The aim is to find the strain along [001] under uniaxial stress at which TaNb2C3 (Immm) has a mean nearest-neighbour distance of 2.219 Å, within 0.001 Å. Method: r2SCAN in VASP 6.6.1. The available settings are -2.25, -1.5, -0.75 and 0 %, and no others can be run.

The search starts at 0 %, with a result of 2.230 Å.

The value so far is too high. Since stretching a crystal usually moves its atoms apart, the next setting is −1.5 %. It gives 2.224 Å.

The last two results, joined by a straight line, hit the target at about −2.75 %. A run at −2.25 %, the nearest setting, gives 2.219 Å.

The result lies within the tolerance, so no further run is needed.